The biaxial strain in the (010) plane at which Sc2PBr2Cl (Pmmm) reaches a given strain normal to the plane

The question here is what biaxial strain in the (010) plane brings the strain normal to the plane of Sc2PBr2Cl (Pmmm) to -0.560 %, within 0.050 %. Runs with PBE in VASP are used to find it. Calculations exist at -2, -1, +1 and +2 %. Settings in between were not run.

At -2 %, the first calculation gives 0.558 %. So far the value is too high. It is known that a crystal that is stretched in a plane usually gets thinner across it. This points to -1 % as the next setting, and the run there gives 0.276 %. A linear estimate from the last two runs gives about +2.0 %. The next run is therefore at +2 %, the nearest available setting, and the result is -0.528 %. This meets the target of -0.560 % within the tolerance. The search took three runs in total.